We want the pressure at which Nb5CN4 (R-3m) has a volume per atom of 10.587 Å³, give or take 0.010 Å³. The runs below use PBEsol in VASP. For this one, runs can be done at 0, 1.5, 3 and 6 GPa and nowhere in between.

The first run, at 0 GPa, gives 10.613 Å³. At this point the result is too high. The physics helps here: pressure lowers the volume per atom. So 1.5 GPa is the sensible next step, and it returns 10.564 Å³. Between 0 GPa and 1.5 GPa the result passes through 10.587 Å³, yet both land outside the tolerance. There is no setting in between to try. Of the two, 1.5 GPa comes closer, giving 10.564 Å³. Interpolating linearly, the target would be reached at roughly 0.8 GPa.